In this example we search 9 films with (010) faces for one with an ionisation energy of 8.322 eV, within 0.070 eV. Each candidate's ionisation energy is calculated in turn with PBEsol in GPAW 26.7.0.

Earlier calculations provide the following values of the band gap for the candidates.

\begin{tabular}{lrrr}
\hline
candidate & crystal structure & film & band gap (eV) \\
\hline
AlGaInSb3(010) & Imm2 & 8.9 Å & 0.65 \\
ZnGeN2(010) & Pna2\_1 & 6.4 Å & 1.58 \\
Zn2SeS(010) & Cm & 7.8 Å & 2.36 \\
PbTe(010) & NiAs type & 15.5 Å & 0.21 \\
SiO2(010) & Cc & 4.4 Å & 5.45 \\
Ge3TeSeS(010) & Cm & 9.9 Å & 0.58 \\
HfO2(010) & P2\_1/c & 10.4 Å & 1.89 \\
Al4AsP3(010) & Cm & 3.9 Å & 2.10 \\
LiAuTe4(010) & P2/c & 8.8 Å & 0.64 \\
\hline
\end{tabular}

A helpful pattern from earlier results on films with (010) faces is that a larger band gap usually comes with a higher ionisation energy. We follow it when choosing. We begin with Zn2SeS(010), which gives an ionisation energy of 5.956 eV. The result is below the target, so the next candidate should have a larger band gap. We choose SiO2(010), with 5.45 eV, and get 8.326 eV. The result is near enough to 8.322 eV, and this crystal is the one we wanted.